Which biaxial strain in the (0001) plane gives YSc3InN5 (R3m) a density of 5.40 g/cm³, within 0.01 g/cm³? Runs with SevenNet-0 in SevenNet settle the question. Calculations are available only at the following settings: 0, +1.2, +2.4 and +3.6 %.

Starting at 0 %, the value comes out as 5.47 g/cm³. The result is too high, and because stretching a crystal usually lowers its density, the next setting is +2.4 %. It yields 5.31 g/cm³. By a linear estimate, the target lies at about +1.0 %. The next run uses the nearest available setting, +1.2 %, and gives 5.39 g/cm³. This is within the tolerance, which ends the search after three runs.